At which pressure does the density of BaSn2AsP (P4mm) come to 5.494 g/cm³, within 0.030 g/cm³? Calculations with PBEsol in VASP 6.6.1 are used to answer this. Only the settings 0, 1.5, 3 and 6 GPa were available for the runs.

At 0 GPa, the first run yields 4.819 g/cm³. With the value too low, the choice of the next setting follows from the fact that pressure raises the density. It is 1.5 GPa, with a result of 5.017 g/cm³. Drawing a straight line through the last two results puts the target at about 5.1 GPa. Of the available settings, 6 GPa is nearest, and it gives 5.501 g/cm³. Here the target of 5.494 g/cm³ is met within the tolerance, after three runs in total.